### A target minimum direct gap for YScN2 (P4/mmm) and the thickness of a film with (110) faces that yields it

We vary the thickness of a film with (110) faces for YScN2 (P4/mmm). The goal is a minimum direct gap of 0.44 eV, within 0.02 eV. The calculations use r2SCAN in VASP 6.6.1. These calculations start from structures relaxed with PBEsol. The calculations can be done only at 4.7, 7, 9.4 and 11.7 Å.

We start at 4.7 Å. The result is 0.76 eV. The first run used the setting at one end of the range, and its result was too high. Only settings on one side of it are left. The next run uses 7 Å. It gives 0.50 eV. The result moved toward the target and stopped short. The next setting is 9.4 Å, further on. It yields 0.44 eV. This result matches 0.44 eV within the tolerance. So the search is complete.